Candidates for a given volume per atom from crystals of three elements

This search covers 10 crystals of three elements. The target is a volume per atom of 15.11 Å³, within 0.70 Å³. SevenNet-l3i5+D3(BJ) calculations in SevenNet are run for one candidate at a time. The following table gives the mean atomic mass of all candidates. These values were available before the search.

```
candidate         structure  mean atomic mass (u)
MgIn2S4              P6_3mc                    55
MgCdTe2               I-42d                    98
In4Se3S                  Pm                    91
MgSnO2               P4/nmm                    44
ScSbO4                  I-4                    38
YAlN2                  P3m1                    36
ZrTi3O8                  P1                    30
Mg3ZnO4               P-3m1                    25
ZnBe2F6                C222                    22
KTaO3      cubic perovskite                    54
```

For crystals of three elements, earlier results link the mean atomic mass and the volume per atom. Where the mean atomic mass is higher, the volume per atom is mostly larger. This guides the selection. The search begins with ZrTi3O8, which gives a volume per atom of 10.46 Å³. The target is higher than this result. A candidate with a higher mean atomic mass is therefore chosen. MgSnO2, at 44 u, gives 14.74 Å³. This matches the target of 15.11 Å³ within the tolerance. It is the crystal that was sought.